The aim is to find which of 14 crystals of two elements has a bulk modulus of 32 GPa to within 8 GPa. Candidates are taken one at a time and calculated with MACE-MPA-0 in MACE. Earlier calculations provide the volume per atom of every candidate, as summarized in the following table.

\begin{tabular}{lrr}
\hline
candidate & structure & volume per atom (Å³) \\
\hline
Zn2Ge & antifluorite & 18.3 \\
Bi5Sb3 & R3m & 35.4 \\
Fe4Ni & I4/m & 11.8 \\
Li3Hg & Cu3Au type & 17.7 \\
SiGe & P-3m1 & 21.8 \\
Y2O3 & P-3m1 & 13.9 \\
YZn & CsCl type & 22.9 \\
LaSb & rock salt & 35.3 \\
GaP & zinc blende & 20.9 \\
Ga2O3 & R-3c & 10.0 \\
Al5Ru & Amm2 & 15.1 \\
NbNi3 & P6\_3/mmc & 12.4 \\
WMo & Cmme & 15.9 \\
Ge3C & P-6m2 & 18.3 \\
\hline
\end{tabular}

In crystals of two elements, as earlier results show, the bulk modulus mostly decreases as the volume per atom becomes larger. This served as our guide in the search.

Our first candidate, Al5Ru, gives a bulk modulus of 112 GPa. The result is above the target. We therefore pick SiGe, whose volume per atom is larger at 21.8 Å³, and obtain 78 GPa. Too high, so we move to a larger volume per atom. The candidate YZn has 22.9 Å³ and gives 57 GPa. To bring the value down, we take LaSb, which has a larger volume per atom (35.3 Å³). This gives 50 GPa. Since the value is too high, the next choice is Bi5Sb3, with a larger volume per atom of 35.4 Å³. Its result is 32 GPa. This crystal is the one the search was after. Finding it took five runs in total.